Density of LuTaSi2O8 (I-4) as a function of biaxial strain in the (001) plane

The target is a density of 7.611 g/cm³ for LuTaSi2O8 (I-4), with a tolerance of 0.010 g/cm³. The setting varied is biaxial strain in the (001) plane, and each point is calculated with PBE in VASP. The accessible settings are limited to -1.2, 0, +1.2 and +2.4 %.

Starting from 0 % gives 7.519 g/cm³. The value so far is too low. Since stretching a crystal usually lowers its density, the next run uses −1.2 %, which gives 7.617 g/cm³. The tolerance is met, and the search concludes. Between the runs, interpolation gives about −1.13 % for exactly 7.611 g/cm³.